At which strain along [001] under uniaxial stress does the minimum direct gap of AlN (rock salt) reach 7.14 eV? A deviation of 0.01 eV is allowed. The runs use HSE06 in VASP. The settings at which a calculation may be performed are restricted to -1.5, -0.75, 0, +0.75 and +1.5 %.

At 0 %, the first run yields 7.37 eV. This is too high. One run does not show which way to go. So the second run is at +0.75 %. It gives 7.26 eV.

A straight line through the last two runs reaches the target at about +1.57 %. The nearest available setting is +1.5 %. It gives 7.14 eV. The target is 7.14 eV, and this is within the tolerance. We stop here.